Finding the share of Mg replaced by Be at which MgSe (zinc blende) reaches a target mean nearest-neighbour distance

For MgSe (zinc blende), the share of Mg replaced by Be is varied until the mean nearest-neighbour distance comes to 2.351 Å, within 0.020 Å. The calculations use r2SCAN in VASP 6.6.1. Runs are possible at 0, 25, 50, 75 and 100 % only.

The search begins at 100 %, which gives 2.237 Å.

Because the first run sat at the edge of the range and its value was too low, the search can only move in one direction. 50 % is next and yields 2.352 Å. This is within the tolerance, and the search ends after two runs.